The search looks for the pressure that brings the volume per atom of HgTe (P3_121) to 26.934 Å³ within 0.100 Å³, using PBEsol calculations in VASP. Each run must use one of the following settings: 0, 1, 2, 3 and 4 GPa.

Starting at 0 GPa, the result is 29.938 Å³. So far the value is too high. Given that pressure lowers the volume per atom, 1 GPa is run next and produces 29.044 Å³. A straight line through the last two runs reaches the target at about 3.4 GPa. The nearest available setting, 3 GPa, gives 27.579 Å³. From a straight line through the last two results, the target lies near 3.9 GPa. At 4 GPa, the closest available setting, the result is 26.945 Å³. The tolerance is met, which completes the search after four runs.